On the pressure required for a given maximum atomic spin moment of IrMoO4 (Cmmm)

This problem asks for the pressure that brings the maximum atomic spin moment of IrMoO4 (Cmmm) to 0.567 μB, within 0.004 μB. Each run is a PBE calculation in the unnamed plane-wave code. Calculations can be carried out only at the following settings: 0, 5, 10, 15 and 20 GPa.

The initial calculation at 15 GPa yields 0.546 μB. The result lies below the target, and one run alone does not indicate the direction of change. A second run at 10 GPa gives 0.565 μB. This lies within the tolerance of the target value, and no further runs are needed.